## How pressure controls the density of CuAgSe (Cmcm)

Goal of this search: a density of 9.59 g/cm³ for CuAgSe (Cmcm), with a tolerance of 0.10 g/cm³. The setting varied is pressure. Calculations use PET-OMat-S+D3(BJ) in UPET. For this search, the available settings are 0, 10, 15 and 20 GPa. Values in between cannot be calculated.

The search begins at 0 GPa, with a result of 7.46 g/cm³.

Here the result is too low. It is known that pressure raises the density. Following this, we try 15 GPa. It yields 9.58 g/cm³. The result matches 9.59 g/cm³ within the tolerance. We stop here.